**Finding the strain along [001] under uniaxial stress at which GaInTeSe (P2/m) reaches a target uniaxial stress**

We determine at what strain along [001] under uniaxial stress the uniaxial stress of GaInTeSe (P2/m) comes to -0.417 GPa within a tolerance of 0.050 GPa. The calculations are carried out with PBE in VASP 6.6.1. The setup permits computations at -1.6, -0.8, +0.8 and +1.6 %, and no further settings are included in the series.

A first calculation at +1.6 % gives a value of 0.542 GPa. As the current result is too high and more stretching needs more tensile stress, the search continues on the side this indicates, with +0.8 %. That run gives 0.268 GPa. The change moved the value toward the target without reaching it. The next run is therefore made further on, at -1.6 %, and yields -0.434 GPa. Since this falls inside the tolerance, the search ends, after three runs in total. Interpolation between the results places the exact value of -0.417 GPa at about -1.542 %.